### Biaxial strain in the (001) plane and the density of HfTi3Si4 (Pm)

Calculations with LDA in SIESTA 5.4.2 were used to find at which biaxial strain in the (001) plane the density of HfTi3Si4 (Pm) came to 6.384 g/cm³, within 0.010 g/cm³. Only -4.5, -3, -1.5 and 0 % were available as settings for the runs.

A first run was made at -3 %, giving 6.293 g/cm³.

The last value was too low. The next setting, -4.5 %, was taken from the side indicated by the fact that stretching a crystal usually lowers its density, and the run gave 6.384 g/cm³. This met the target: at -4.5 % the value was 6.384 g/cm³, after two runs in all.